So, for Si (diamond): which share of Si replaced by Ge brings its lattice parameter a to 5.4389 Å, to within 0.0100 Å? We'll work it out with Tersoff, using LAMMPS 22 Jul 2025. The runs are limited to 0, 37.5, 50, 87.5 and 100 %, with nothing in between.

We start at 50 % and get 5.5416 Å. The value is above the target, but one run doesn't tell us which way to move. At 37.5 % we get 5.5138 Å. If you draw a straight line through the last two points, it reaches the target near 4 %. So we go to 0 %, the closest available, and get 5.4320 Å. This is close enough to 5.4389 Å, within the tolerance, so the search is done after three runs.